Using PBEsol in VASP, I searched for the pressure at which Hf2TiN2O (I4/mmm) has a mean nearest-neighbour distance of 2.153 Å, to within 0.002 Å. The available runs cover 0, 4, 8, 12 and 16 GPa and nothing in between.

At 12 GPa the result is 2.143 Å.
At this point the value was too low, and it is known that pressure usually brings the atoms closer together. Following that, I tried 8 GPa, which gave 2.153 Å.
That is close enough, so no further runs were needed.